### Selecting from crystals that contain gallium by target effective hole mass

Target: an effective hole mass of 0.35 mₑ, within 0.01 mₑ, among 10 crystals that contain gallium. Each candidate is calculated in turn using r2SCAN+D3(BJ) in GPAW.

Earlier calculations give the following band gap for each candidate.

```
candidate            band gap (eV)
Ga6In2Te3Se5 (P3m1)            0.9
Ga2TeSe (P-3m1)                1.0
Ga5In3Se6S2 (P3m1)             1.2
Ga2In2Se3S (Cm)                1.1
Ga2In2SeS3 (Cm)                1.4
Ga4TeSe3 (P2/m)                1.1
Al2GaAs2P (I-4m2)              1.7
GaIn3S4 (Pm)                   1.3
GaIn2Se3 (P1)                  1.0
Ga4TeSe3 (Cm)                  1.2
```

Earlier results for crystals that contain gallium show that those with a larger band gap mostly have a larger effective hole mass, which guides the choice. A first calculation, for Ga4TeSe3 (P2/m), gives 0.29 mₑ. That is too low. The next candidate has a larger band gap: GaIn3S4 (1.3 eV), which gives 0.37 mₑ. That is too high. The next candidate has a smaller band gap: Ga5In3Se6S2 (1.2 eV), which gives 0.35 mₑ. Ga5In3Se6S2 meets the target with 0.35 mₑ, after three runs.